## Tuning the transverse strain of PtTeSe (P3m1) by strain along [11-20] under uniaxial stress

The question is which strain along [11-20] under uniaxial stress gives PtTeSe (P3m1) a transverse strain of -0.646 %, within 0.090 %. Runs at several settings with PBEsol in VASP 6.6.1 answer it. For reference, the available settings are -2.4, -1.2, +1.2 and +2.4 %, and no others.

At +2.4 %, the first calculation yields -0.905 %. The current value is too low. From physics, a crystal that is stretched in one direction usually shrinks across it, so the search steps to +1.2 %. This gives -0.461 %. Neither +1.2 % nor +2.4 % gives a result within the tolerance, although the target of -0.646 % lies between them and they are neighbours. The closer of the two is +1.2 %, at -0.461 %. Linear interpolation puts the target at about +1.7 %.